### ZnInAg6 (P4/mmm): finding the strain along [100] under uniaxial stress that gives a chosen mean nearest-neighbour distance

This section determines the strain along [100] under uniaxial stress at which ZnInAg6 (P4/mmm) attains a mean nearest-neighbour distance of 2.8592 Å, with a tolerance of 0.0010 Å. All runs use PET-MAD-S 1.6 in UPET 0.3.1. The available runs are limited to -2.4, -1.6, -0.8 and 0 %.

We begin at −1.6 %. The result is 2.8534 Å.

The value so far is too low. It is known that stretching a crystal usually moves its atoms apart. The next setting is therefore 0 %, on the side this points to. It gives 2.8671 Å.

A linear estimate from the last two runs puts the target near −0.92 %. We run at −0.8 %, the closest available setting, and obtain 2.8596 Å.

The tolerance is satisfied. The search therefore ends.